## Finding the biaxial strain in the (0001) plane that gives Hf3Al3C5 (P6_3/mmc) a set mean nearest-neighbour distance

We want the biaxial strain in the (0001) plane at which the mean nearest-neighbour distance of Hf3Al3C5 (P6_3/mmc) reaches 2.157 Å, within 0.002 Å. CHGNet 0.3.0 calculations in the chgnet package answer this. Only a fixed set of settings is available: -2, -1, 0, +1 and +2 %.

At -1 % the calculation gives 2.132 Å.

Physics points the way here: stretching a crystal usually moves its atoms apart. With the value too low, we pick 0 %. The result is 2.142 Å.

The value moves toward the target but stops short. We push on to +1 %. This gives 2.150 Å.

The last two runs give a linear estimate of about +1.9 %. We choose +2 %, the closest setting, and find 2.158 Å.

This meets the target of 2.157 Å. The search ends.